I searched 8 films that contain tellurium for an ionisation energy of 5.23 eV, allowing 0.04 eV either way, calculating one candidate at a time with optB88-vdW in CP2K 2026.2. Before these calculations, the crystal structures were relaxed with PBEsol.

The table below lists the band gap of each candidate, taken from earlier calculations.

| candidate | crystal structure | film | band gap (eV) |
|---|---|---|---|
| HfTeO(11-20) | P3m1 | 7.1 Å | 1.524 |
| K4TeC4S3N4(010) | – | 13 Å, Te at the surface | 3.554 |
| Zn5TeSe2S2(100) | Imm2 | 4.0 Å | 1.774 |
| TaAlTeO3(001) | – | 10 Å, Te at the surface | 0.202 |
| ZnCd2Te3(010) | Imm2 | 20.2 Å | 1.233 |
| TlBiTeSe(11-20) | R3m | 8.7 Å | 0.809 |
| Ge2Sb2Te5(010) | Cm | 6.0 Å | 0.547 |
| AgInTe2(11-20) | R-3m | 4.2 Å | 1.771 |

Among films that contain tellurium, the earlier calculations mostly pair a larger band gap with a higher ionisation energy. I applied this rule only to films that contain tellurium when choosing the next candidate.

For the first candidate, TlBiTeSe(11-20), I obtained 4.72 eV.

Too low. I picked Zn5TeSe2S2(100) next, with a larger band gap of 1.774 eV, and obtained 5.32 eV.

Following a straight line through the last two results leads to a band gap of about 1.629 eV. I ran HfTeO(11-20), the nearest remaining candidate at 1.524 eV, and obtained 5.77 eV.

The result for HfTeO(11-20) moved away from the target, against the rule of thumb, so the band gap is not all that counts here. I carried on with the search regardless. Since the result was too high, the next candidate needed a smaller band gap. I chose ZnCd2Te3(010), with 1.233 eV, and got 5.23 eV.

Since this result is within the tolerance, I stopped here. This is the crystal the search was for.